At which pressure does the maximum zone-centre phonon frequency without LO shift of Ga2PN (P-4m2) reach 497.6 cm⁻¹, within 2.0 cm⁻¹? Calculations with PBEsol in the unnamed plane-wave code answer this. The search is limited to the settings 0, 2, 4 and 8 GPa, since runs are possible there and nowhere else.

Starting at 0 GPa, the calculation gives 492.6 cm⁻¹. An end setting was tried first, and the value it gave lies below the target. The remaining candidates are therefore all on one side. 2 GPa is next and yields 501.8 cm⁻¹. No available setting meets the target. The neighbouring settings 0 GPa and 2 GPa give results on either side of 497.6 cm⁻¹, but both miss the tolerance. Closest is 2 GPa, at 501.8 cm⁻¹. Linear interpolation puts the target at about 1.1 GPa.